Here the target is an elastic constant C11 of 54 GPa, within 2 GPa. There are 10 crystals that contain cadmium to choose from. We work through them one at a time with optB88-vdW in SIESTA 5.4.2.

Below is the mean nearest-neighbour distance for each candidate. These values come from earlier calculations.

| candidate | structure | mean nearest-neighbour distance (Å) |
|---|---|---|
| CdAsSe3 | R-3 | 2.48 |
| CdS | zinc blende | 2.57 |
| CdPbPF | P4/nmm | 2.66 |
| CdPbP2 | I-42d | 2.62 |
| CdF2 | fluorite | 2.36 |
| CdCl2 | R-3m | 2.67 |
| Cd3HgSeS3 | P3m1 | 2.59 |
| LaCd | CsCl type | 3.38 |
| CdHgS2 | P3m1 | 2.59 |
| CdPSe3 | R-3 | 2.37 |

Earlier results for crystals that contain cadmium show a pattern. Those with a larger mean nearest-neighbour distance mostly have a lower elastic constant C11. This guides our choice. CdPbP2 comes first. Its elastic constant C11 is 69 GPa. The result is above the target. We move to CdCl2, with a larger mean nearest-neighbour distance of 2.67 Å. Its result is 53 GPa. This crystal meets the target of 54 GPa. The search is complete.